The task is to find, among 11 crystals that contain germanium, one whose mean nearest-neighbour distance is 2.502 Å, within 0.040 Å. Candidates are calculated one after another with MACE-MPA-0 in MACE.

For each candidate, the mean atomic mass is known in advance:

| candidate | mean atomic mass (u) |
|---|---|
| PtIr3Si2Ge2 (Amm2) | 122 |
| NbGe2 (P6_222) | 79 |
| Al2GeO4 (spinel) | 27 |
| BaPtGe (P-6m2) | 135 |
| Si2GeO6 (C2/c) | 25 |
| Mg8Si2GeSn (I4/mmm) | 37 |
| Ni3Ge (Cu3Au type) | 62 |
| Li2GeSe3 (Cm) | 54 |
| SiGe (Pnma) | 50 |
| NiPd3Pt2SiGe2 (Pm) | 105 |
| Mg2SiGeN4 (P2_1) | 26 |

Among crystals that contain germanium, a higher mean atomic mass has mostly gone with a larger mean nearest-neighbour distance in earlier results, and this guides which candidate we try.

For Si2GeO6, the first crystal calculated, the mean nearest-neighbour distance is 1.656 Å.

That's too low, so next is a crystal with a higher mean atomic mass: PtIr3Si2Ge2, at 122 u. It gives 2.507 Å.

After two runs, PtIr3Si2Ge2 turns out to meet the target, with a value of 2.507 Å.